We want to find, among 11 point defects in crystals that contain aluminium, one with a defect formation energy of 6.416 eV, give or take 0.300 eV. I calculate the defect formation energy with PBE in the unnamed plane-wave code for one candidate after the other. For reference, these are the outward shifts of the neighbours of the candidates, known from earlier calculations:

| candidate | crystal structure | defect | mean outward shift of neighbours (Å) |
|---|---|---|---|
| AlInO3 | R3m | Al-on-In antisite, cell of 35 atoms | −0.189 |
| Al6CoNi3Ru2 | Cmmm | Al-on-Ni antisite (8-fold site), cell of 36 atoms | 0.111 |
| Al5Mo | R-3c | Mo vacancy, cell of 35 atoms | −0.010 |
| ScAlIn2O4 | P-3m1 | In-on-Sc antisite, cell of 32 atoms | 0.067 |
| AlGaIn4N6 | Cm | In vacancy (site 1 of 4), cell of 35 atoms | 0.200 |
| AlIn5Sb4N2 | Pm | Sb vacancy (site 1 of 4), cell of 23 atoms | −0.264 |
| AlGaCu2O4 | P-3m1 | Ga vacancy, cell of 31 atoms | 0.118 |
| TiNbAl6 | Cmmm | Nb-on-Ti antisite, cell of 48 atoms | 0.011 |
| Al5NiPt2Ru2 | P4mm | Al vacancy (next to 6 Al, 4 Pt and 4 Ru), cell of 39 atoms | −0.025 |
| Al3InSb2P2 | Cm | P-on-Sb antisite (next to 4 Al), cell of 32 atoms | −0.211 |
| Al3GaIn4Se12 | R3 | In vacancy (site 1 of 4), cell of 39 atoms | −0.124 |

The choice was guided by earlier results for point defects in crystals that contain aluminium, where those with a larger outward shift of the neighbours mostly had a higher defect formation energy.

1. First came the Mo vacancy in Al5Mo. Its defect formation energy came out at 2.909 eV.
2. The result lies below the target. The next candidate was the Ga vacancy in AlGaCu2O4, with a larger outward shift of the neighbours of 0.118 Å, and it gave 6.320 eV.

That matches the target of 6.416 eV within the tolerance, so this is the crystal I was looking for. It took two runs to find it.